There are 13 crystals that contain sulfur to choose from, and the aim is a volume per atom of 31.2 Å³, within 0.5 Å³. Each candidate's volume per atom is computed separately at the PET-OMat-S level in UPET 0.3.1.

For each candidate, the mean atomic mass is available beforehand, as shown below.

| candidate | structure | mean atomic mass (u) |
|---|---|---|
| Zn8Te3SeS4 | P3m1 | 69.57 |
| SnPb3Te2S2 | P4/mmm | 132.45 |
| Hg2SeS | R-3m | 128.05 |
| TaPbS2 | P6_3/mmc | 113.07 |
| Al2AgS4 | I4/mmm | 41.44 |
| Cd4TeS3 | Pm-3m | 84.18 |
| Pb2TeS | Pmmm | 143.51 |
| Pb4Se3S | P4/mmm | 137.22 |
| FeS | I-4m2 | 43.95 |
| NaLiSeS | P3m1 | 35.24 |
| YCoS3 | cubic perovskite | 48.80 |
| NaY2ScS4 | C2/m | 46.75 |
| Sn3SeS2 | I4/mmm | 83.20 |

For crystals that contain sulfur, previous results indicate that the volume per atom tends to be larger when the mean atomic mass is higher. This tendency informs which candidate is tried. The first candidate is Hg2SeS, whose volume per atom comes out at 23.1 Å³. Being too low, the result points towards a higher mean atomic mass. The choice falls on Pb4Se3S (137.22 u), which gives 29.3 Å³. A straight line through the last two results puts the target at a mean atomic mass of about 140.03 u. Of the remaining candidates, Pb2TeS comes nearest (143.51 u), and it gives 31.3 Å³. The target of 31.2 Å³ is matched to within the tolerance, and the search among the crystals stops here.